**Matching a chosen volume per atom within crystals of two elements**

A volume per atom of 26.95 Å³, to within 0.60 Å³, is wanted from among 11 crystals of two elements. The volume per atom is worked out in VASP 6.6.1 with PBE, one crystal at a time. The candidates, with their known mean atomic mass:

| candidate | mean atomic mass (u) |
|---|---|
| BaSr2 (P6_3/mmc) | 104 |
| Sb3Se (Fm-3m) | 111 |
| Mg4Se (P-3m1) | 35 |
| GaS3 (P4/mmm) | 41 |
| NaIn2 (P6/mmm) | 84 |
| Be2Cd (Immm) | 43 |
| SiF (P4/mmm) | 24 |
| SrC8 (P6/mmm) | 20 |
| KSi3 (P4_2/mmc) | 31 |
| V2Br (P6/mmm) | 61 |
| TaSi2 (CdI2 type) | 79 |

For crystals of two elements, earlier results link a higher mean atomic mass with a larger volume per atom in most cases. That trend steers the choice of candidate. Starting with V2Br, the result is 16.14 Å³. Since the value is too low, NaIn2 is chosen for its higher mean atomic mass of 84 u. Its result is 27.19 Å³. The crystal matches the target of 26.95 Å³, so no further crystals need checking.